Calculations with r2SCAN in VASP 6.6.1 are used to find which of 11 films that contain zirconium reaches an ionisation energy of 3.91 eV, within 0.20 eV. We go through the candidates one by one. Before we begin, it helps to see what is known. Earlier calculations give the following mean nearest-neighbour distances for the candidates.

| candidate | crystal structure | film | mean nearest-neighbour distance (Å) |
|---|---|---|---|
| ZrHfSe4(010) | P2_1/m | 7.9 Å | 2.5520 |
| ZrS2(100) | Pca2_1 | 9.6 Å | 2.4675 |
| ZrGeO4(100) | Cmmm | 13.1 Å | 1.9069 |
| ZrSeO(100) | P4/nmm | 9.1 Å | 2.3576 |
| SrZrO2(11-20) | R3m | 7.3 Å | 2.0993 |
| ZrHfO4(010) | Pc | 15.1 Å | 2.0613 |
| ZrCoSb(110) | half-Heusler | 10.8 Å | 2.5352 |
| CaZrNi2Sb2(11-20) | R3m | 6.5 Å | 2.5722 |
| ZrHfTi2O8(010) | Imm2 | 10.1 Å | 1.9178 |
| ZrSO(100) | P4/nmm | 3.6 Å | 2.2650 |
| SrZrPI(11-20) | R3m | 8.1 Å | 2.7375 |

In earlier results for films that contain zirconium, crystals with a larger mean nearest-neighbour distance mostly show a lower ionisation energy. The choice of candidate follows this trend. First in line is ZrS2(100). The calculated ionisation energy is 4.46 eV. That is too high, so next we pick a crystal with a larger mean nearest-neighbour distance: ZrHfSe4(010), at 2.5520 Å. It gives 5.47 eV. This is a setback. ZrHfSe4(010) lands further from the target, contrary to the rule of thumb, which shows that the mean nearest-neighbour distance is not the only factor. We keep searching. We are above the target, so the next crystal should have a larger mean nearest-neighbour distance. SrZrPI(11-20) fits, with 2.7375 Å, and gives 2.27 eV. Drawing a straight line through the last two results, we expect the target near a mean nearest-neighbour distance of 2.6424 Å. The closest remaining candidate is CaZrNi2Sb2(11-20) at 2.5722 Å, and it gives 3.94 eV. That is close enough to 3.91 eV, and the search ends with this crystal.